The strain normal to the plane of Cu2SnS3 (Cc) is to be brought to 1.95 %, within 0.20 %, by adjusting the biaxial strain in the (001) plane. All runs use r2SCAN in GPAW 26.7.0. Results can be obtained at -2.4, -1.2, +1.2 and +2.4 %. Intermediate or additional settings are not available.

At +1.2 %, the initial calculation yields -0.88 %. At this stage the result is too low. It is known that a crystal that is stretched in a plane usually gets thinner across it. The search therefore moves to -1.2 %, where the value is 0.92 %. From the last two runs, a linear estimate puts the target at approximately -2.6 %. The nearest setting that can be used is -2.4 %, which gives 1.91 %. The target is thereby reached within the tolerance, which ends the search after a total of three runs.

The table below lists all runs described above, in the order in which they were carried out.

```
strain (%)  normal strain (%)
1.2                     -0.88
-1.2                     0.92
-2.4                     1.91
```